Finding the thickness of a hydrogen-capped film with (110) faces that gives SiC (zinc blende) a chosen minimum direct gap

For SiC (zinc blende), we look for the thickness of a hydrogen-capped film with (110) faces that gives a minimum direct gap of 3.4 eV, accepting a deviation of 0.1 eV. The runs are done with GPAW 26.7.0 at the HSE06@PBE level. All structures come from a preceding relaxation carried out with PBE. Keep in mind that calculations are possible at 6.2, 7.7, 9.3 and 10.8 Å and at no other settings.

We start at 9.3 Å and obtain 3.0 eV. This is too low, and one point alone does not tell us which way to move. The second run, at 10.8 Å, gives 2.8 eV.

Wrong direction. A run on the other side, at 7.7 Å, gives 3.1 eV. The direction was right, but the step was too short. The next run is at 6.2 Å, further on. It gives 3.4 eV. Since this value is within the tolerance, we stop here, after four runs.